Strain along [1-100] under uniaxial stress required for a given mean nearest-neighbour distance of Al3AsP2 (P3m1)

At what strain along [1-100] under uniaxial stress does Al3AsP2 (P3m1) have a mean nearest-neighbour distance of 2.3986 Å, within 0.0005 Å? Calculations with GFN1-xTB in tblite 0.8.0 answer this. The data cover the settings -1.5, -0.75, 0, +0.75 and +1.5 % and no others.

A first calculation at +1.5 % returns 2.3999 Å.

At this point the value is too high. From physics, stretching a crystal usually moves its atoms apart, so +0.75 % comes next, with a result of 2.3984 Å.

That result meets the target of 2.3986 Å within the tolerance, so no further runs are needed.